# Candidate search for a specified mean nearest-neighbour distance among crystals of space group Cm

This search looked for a crystal among 12 crystals of space group Cm whose mean nearest-neighbour distance was 2.1226 Å to within 0.0300 Å. Each candidate was calculated separately with CHGNet 0.3.0 in the chgnet package. The table below gives the known mean atomic mass of each candidate.

| candidate | mean atomic mass (u) |
|---|---|
| TaNb3AsP3 | 78 |
| Ge7Sn | 78 |
| TaW2Si4Ge2 | 90 |
| SiGeN2O | 29 |
| Ta3BiN4O4 | 73 |
| AlGa7N8 | 39 |
| GaAlN2 | 31 |
| AlB4SbAs4 | 49 |
| ScGaO3 | 33 |
| TaVCdO6 | 49 |
| ScAl3O6 | 22 |
| AlGa5As6 | 69 |

The choice was guided by earlier results for crystals of space group Cm: in most of them, a higher mean atomic mass came with a larger mean nearest-neighbour distance.

The first calculation, for TaNb3AsP3, gave 2.5523 Å. Since the last result exceeded the target, AlB4SbAs4 was tried next, as its mean atomic mass of 49 u was lower. It gave 2.1420 Å. This crystal was within the tolerance of the target, and the search ended after two runs.